The question was which of 9 crystals that contain gallium had a band gap of 1.27 eV, within 0.07 eV. The band gap was calculated with PBEsol in ABINIT 10.8.3, one candidate at a time. Previous calculations supplied the formation energy of all candidates, which are set out in the following table.

| candidate | formation energy (eV/atom) |
|---|---|
| AlGa5As2P4 (Cm) | -0.39 |
| GaSb (rock salt) | 0.03 |
| Ga4SbAs2P (P1) | -0.26 |
| Sc2GaInN4 (C2/m) | -1.01 |
| AlGaIn4N6 (P3) | -0.33 |
| Al2GaInO6 (P-3m1) | -2.39 |
| AlGaAsP (Pmc2_1) | -0.42 |
| Ga5InAs3P3 (Pm) | -0.32 |
| AlGaAsN (P3m1) | -0.38 |

Earlier results for crystals that contain gallium had shown that those with a higher formation energy mostly had a smaller band gap, and this guided the choice.

1. The first candidate was Sc2GaInN4, whose band gap came out at 1.69 eV.
2. The value lay above the target. The next candidate therefore had a higher formation energy: AlGaAsP, with -0.42 eV/atom, which gave 1.28 eV.

With this, the crystal in question had been found, and the search concluded.